Setting the share of Se replaced by S to get the target maximum zone-centre vibration frequency for GeSe (single layer)

I wanted to find the share of Se replaced by S at which GeSe (single layer) has a maximum zone-centre vibration frequency of 324 cm⁻¹ (tolerance 5 cm⁻¹), so I ran GPAW 26.7.0 with PBE at several settings. The settings available to me are 0, 25, 50, 75 and 100 %, and nothing in between.

I started at 50 % and got 309 cm⁻¹. That is too low, and from one run I couldn't tell which way to go, so I tried 0 % next. It gave 235 cm⁻¹.

This made things worse, so I went the other way, to 100 %, and found 333 cm⁻¹. The results at 50 % and 100 % enclose the target, and a run at 75 % between them gave 321 cm⁻¹. This is close enough to 324 cm⁻¹, and the search ended with that run.

I have put all of these runs in a table below, in the order they were done.

| share replaced (%) | max. vibration at Γ (cm⁻¹) |
|---|---|
| 50 | 309 |
| 0 | 235 |
| 100 | 333 |
| 75 | 321 |